This search looks among 14 crystals of space group I-42m for a formation energy of −3.216 eV/atom within 0.100 eV/atom. Each candidate is calculated in turn with MACE-MPA-0 in MACE 0.3.16. Each candidate's volume per atom, taken from earlier calculations, appears in the following table.

```
candidate   volume per atom (Å³)
MnAu2SnS4                 22.911
ZrHf2GeO8                 11.131
BaCaTa2O6                 13.424
CaHfAl2O6                 10.018
Ca2AlAgTe4                38.346
Li3SbS4                   22.179
MnAg2SnS4                 23.904
Mg2InCuS4                 22.561
SrCaTa2O6                 12.990
Al4Sb3P                   27.106
BaCaZr2O6                 14.470
MnCu2SnS4                 20.596
LaYAl2O6                  10.793
In2CdGeSb4                34.395
```

Among crystals of space group I-42m, a larger volume per atom has mostly gone with a higher formation energy in earlier results, and the choice here follows this.

Starting with SrCaTa2O6, the calculation gives −2.988 eV/atom. Since the result is too high, ZrHf2GeO8 is chosen next for its smaller volume per atom of 11.131 Å³, and it gives −3.191 eV/atom. With this result the crystal that was looked for has been found.